The question considered here is the share of Ti replaced by Sn at which MgTi2O5 (Cmcm) attains a volume per atom of 12.81 Å³, with a tolerance of 0.09 Å³. Calculations with LDA, carried out in VASP, are used to answer it. Calculations are available only at 0, 25, 50, 75 and 100 %.

A first calculation at 50 % yields 11.93 Å³. The value is lower than the target. To establish which way to proceed, a second calculation is performed at 25 %, which yields 11.46 Å³.

A straight line through the two most recent results suggests the target near 97 %. The closest available setting is at 100 %, and there the value is 12.77 Å³. The value is thus close enough to the target of 12.81 Å³, and the search concludes.